The minimum direct gap of K2Sr3La2O7 (Immm) is to be brought to 2.117 eV, within 0.010 eV, by choosing the strain along [100] under uniaxial stress. optB88-vdW calculations in SIESTA 5.4.2 are used. Runs can be made at -1.2, 0, +1.2 and +2.4 % only.

At 0 %, the first result is 1.985 eV. This is too low. One run does not show which way to go. A second run is made at +1.2 %. It gives 2.050 eV.

A linear estimate from the last two runs puts the target near +2.4 %. The closest setting is +2.4 %, which gives 2.121 eV. This is close enough to the target. The search took three runs in all.